We asked at which share of Ga replaced by Al the Young's modulus of Ga2Au (antifluorite) reaches 78.8 GPa, to within 3.0 GPa, and answered this with PET-OMAD-S calculations in UPET 0.3.1. Runs could be performed only at 0, 37.5, 50, 75 and 100 %.

Starting at 0 %, we obtain 33.6 GPa. Because the first run was made at an extreme setting and its value came out too low, the search can move in one direction only. With 37.5 %, the result is 49.1 GPa. The value approached the target without reaching it, so the next run is further along, at 50 %. This yields 55.3 GPa. A straight line through the last two runs reaches the target at about 97 %. The nearest available setting is 100 %, which gives 97.3 GPa. The linear estimate based on the last two runs is about 78 %. At 75 %, the nearest setting available, the result is 78.3 GPa. That result lies within the tolerance, so the search stops after five runs.